Among 12 crystals of space group Aem2 that contain selenium, I want one whose lattice parameter c is 11.565 Å, within 0.050 Å. I run r2SCAN in VASP, one candidate after another. The mean atomic mass of each candidate is already known:

```
candidate      mean atomic mass (u)
CdAg2SnSe2S2                     84
ZnCd2HgSe2S2                     89
CdAg2SnSe4                       95
CuAgHgSnSe4                     101
BeCu2SnSe4                       71
MgSnSeC                          58
CuAgHgGeSe4                      95
ZnIn2Se4                         87
GaCuSiSe4                        68
CdCu2SnTeSe3                     90
CdAg2SnTe2Se2                   108
CdCu2SnSe4                       84
```

For crystals of space group Aem2 that contain selenium, I know from earlier results that the lattice parameter c is mostly larger when the mean atomic mass is higher. I pick candidates accordingly.

Starting with CdCu2SnTeSe3: 11.696 Å. Too high. Moving to a lower mean atomic mass, the next choice is ZnIn2Se4 (87 u), which yields 11.618 Å. That is above the target. Next is CdCu2SnSe4, with a lower mean atomic mass of 84 u. Result: 11.564 Å. This crystal fits, which ends the search.